## Finding the biaxial strain in the (001) plane that gives SiGeO4 (Cmmm) a target mean nearest-neighbour distance

A mean nearest-neighbour distance of 1.834 Å, within 0.001 Å, is targeted for SiGeO4 (Cmmm) by varying the biaxial strain in the (001) plane. All runs were made in VASP 6.6.1 with PBE. It should be kept in mind that calculations are possible at -0.8, 0, +0.8 and +1.6 % and at no other settings.

At 0 %, a value of 1.823 Å is obtained.

The value so far is too low. Since stretching a crystal usually moves its atoms apart, the next run uses +1.6 %, which gives 1.834 Å.

With this, the tolerance is satisfied and the search was stopped.